The question for BaSrRu2O6 (P4/mmm) is which strain along [110] under uniaxial stress puts its uniaxial stress at 2.376 GPa, allowing 0.400 GPa either way. We find out with PBE calculations in Quantum ESPRESSO 7.5. Calculations were possible only at -2, -1, +1 and +2 %.

Our first run is at +2 %, and it comes out at 4.111 GPa. The value so far is too high. Since more stretching needs more tensile stress, the next setting should lie on the side that corrects this, so we try -1 %, which gives -2.190 GPa. Going by a straight line through the last two runs, the target lies at about +1.2 %. So the next run is at +1 %, the nearest possible setting, which gives 2.100 GPa. With this result inside the tolerance, we can stop the search.